### Finding the strain along [110] under uniaxial stress that gives Al2CoNi2Ge (P4mm) a chosen transverse strain

This search looks for the strain along [110] under uniaxial stress that gives Al2CoNi2Ge (P4mm) a transverse strain of −0.8 %, to within 0.1 %. Each run is a PET-OMat-S calculation in UPET. The possible settings are -2.4, -1.2, +1.2 and +2.4 %. Values between them were not calculated.

The first run, at +1.2 %, gives −0.4 %. The result so far was too high. Since a crystal that is stretched in one direction usually shrinks across it, the next run used +2.4 %. It gave −0.8 %. The value is within the tolerance of the target, so the search stopped.